At which share of Ga replaced by Ni does the lattice parameter a of Ga2O3 (C2/m) reach 11.86 Å, within 0.02 Å? Calculations with r2SCAN+rVV10 in the unnamed code are used to answer this question. Calculations are available only at the following settings: 0, 8.33, 12.5 and 25 %.

An initial run is made at 8.33 %, and it gives 12.07 Å. The value exceeds the target. Since one point alone gives no direction, a further run follows at 0 %, yielding 12.20 Å. The two latest results, joined by a straight line, suggest about 21.8 %. At 25 %, the closest available value, the calculation gives 11.85 Å. The value is acceptably close to 11.86 Å, and no further runs are required.